For SnSe (single layer), the aim is a minimum direct gap of 1.306 eV, within 0.010 eV, and the quantity to be varied is the biaxial strain in its plane. The calculations were carried out at the HSE06@PBE level in GPAW. Structural relaxation had been carried out in advance with PBEsol. Calculations are, however, available only at -2, -1, 0, +1 and +2 %, so the answer must be drawn from these settings alone.

We begin at 0 %, which gives 1.118 eV.
The result lies below the target, but one run cannot indicate the direction to move. A second run at -1 % gives 1.061 eV.
The direction was wrong. A run at +2 %, on the opposite side, gives 1.301 eV.
This falls within the tolerance, and the search concludes after three runs.

All the runs discussed in this section are collected below, in order of execution.

```
strain (%)  minimum direct gap (eV)
0                             1.118
-1                            1.061
2                             1.301
```